Runs at different values of the pressure were performed with PBEsol in CP2K in order to bring the density of Sn2TeS (P4/mmm) to 5.803 g/cm³, within 0.010 g/cm³. Runs are possible at 0, 0.5, 1 and 2 GPa only, and no other settings were considered.

The first calculation, at 0 GPa, gives 5.708 g/cm³. It is known that pressure raises the density. With the value so far too low, 0.5 GPa was therefore calculated next, giving 5.775 g/cm³. Since the last step was in the right direction but insufficient, the setting is moved on to 1 GPa, giving 5.829 g/cm³. No setting was found within the tolerance. The target, 5.803 g/cm³, falls between the values for the neighbouring settings 0.5 GPa and 1 GPa, of which 1 GPa comes closest with 5.829 g/cm³. A straight line between them gives the target at approximately 0.76 GPa.